In this protocol the band gap of 12 crystals that contain lithium is calculated one crystal after the other with PBEsol in GPAW until one of them reaches 2.39 eV within 0.09 eV. The following table lists the formation energy of each candidate, as known from earlier calculations.

```
candidate            formation energy (eV/atom)
LiAgPtH2 (C2/c)                           −0.21
Li6WO6 (R-3)                              −2.09
Li3PdPt6 (Pm)                             −0.33
LiCu2Ag2Cl5 (Cm)                          −0.68
Li2VS2 (Fmm2)                             −0.90
Li6PtPb2 (P-62m)                          −0.30
Li3P (P6_3/mmc)                           −0.70
NaLiTe (Pnma)                             −0.98
SrLiAlIn2P4 (P-42m)                       −0.46
Li2AlGaTe4 (Pc)                           −0.62
Li2NbBiSe6 (P4/m)                         −0.43
K3Li3AsP (R3m)                            −0.45
```

For crystals that contain lithium, earlier results indicate that a higher formation energy mostly comes with a smaller band gap, so the next candidate is picked accordingly.

We begin with Li3P, and the calculation gives 0.62 eV.

Because the last result is too low, we move to Li6WO6, whose formation energy of −2.09 eV/atom is lower. The calculation yields 3.32 eV.

To bring the value down toward the target, a crystal with a higher formation energy is chosen next: NaLiTe, at −0.98 eV/atom, which gives 2.34 eV.

This crystal thus meets the target within the tolerance, which concludes the search after three runs.